We want to find the strain along [110] under uniaxial stress at which BP (zinc blende) has a maximum zone-centre phonon frequency without LO shift of 802.9 cm⁻¹, give or take 2.0 cm⁻¹. To find it, we run GFN1-xTB in tblite. Runs exist for -3, -2, -1 and 0 %. Those are the only settings we can pick from.

At 0 %, the first calculation comes out at 783.1 cm⁻¹.

So the opening run was at the edge of the range, and it gave too low a value. There is no room to go further out, which means every remaining candidate is on one side. We take −2 % next and get 804.1 cm⁻¹.

So the result falls within the tolerance, and the search is finished after two runs.